Sequential LDA calculations in Quantum ESPRESSO are used to identify, among 10 films with (010) faces, a crystal with an ionisation energy of 5.895 eV within 0.090 eV.

From earlier calculations, the candidates have the following band gaps:

| candidate | crystal structure | film | band gap (eV) |
|---|---|---|---|
| MgZn2S3(010) | Cc | 5.7 Å | 2.5 |
| Al2In2As3P(010) | Cm | 4.1 Å | 1.7 |
| NbAlO4(010) | Cmmm | 9.7 Å | 1.4 |
| ZnCd2Hg3Te6(010) | Cm | 20.2 Å | 0.5 |
| ZnCd2SeS2(010) | Cm | 6.0 Å | 1.7 |
| Ta2O5(010) | Cmmm | 19.4 Å | 0.9 |
| BaZn2As2(010) | Pnma | 4.2 Å | 0.9 |
| BiSeI(010) | Pnma | 4.2 Å | 1.7 |
| Hf3TiO8(010) | Immm | 10.0 Å | 2.2 |
| GaIn2AsP2(010) | Imm2 | 12.2 Å | 0.8 |

For films with (010) faces, a higher ionisation energy is mostly found together with a larger band gap, according to earlier results. Candidates are chosen accordingly.

The first calculation, for NbAlO4(010), yields 7.363 eV.

Since the result is too high, the next candidate has a smaller band gap. GaIn2AsP2(010), with 0.8 eV, gives 5.130 eV.

The last value lies below the target. Moving to a larger band gap, Ta2O5(010) (0.9 eV) is calculated, and 5.920 eV is obtained.

This crystal meets the criterion. The search ends after three runs.